The question for CsK3Cl4 (R-3m) is at which strain along [11-20] under uniaxial stress its mean nearest-neighbour distance reaches 3.2324 Å, within 0.0010 Å. We answer it with PBE calculations in VASP. For this study, runs are limited to -2.4, -1.6, -0.8 and 0 %, with nothing in between.

Starting point: 0 %, which gives 3.2488 Å. So far the result is too high. We know that stretching a crystal usually moves its atoms apart, so that points to -1.6 % as the next setting. It gives 3.2358 Å.

That moved toward the target but fell short, so we push on to -2.4 % and get 3.2297 Å. Neither -2.4 % nor -1.6 % gets within the tolerance, although the target of 3.2324 Å lies between their results. The closer of the two is -2.4 % (3.2297 Å). Drawing a straight line between them, the target would be reached at roughly -2.05 %.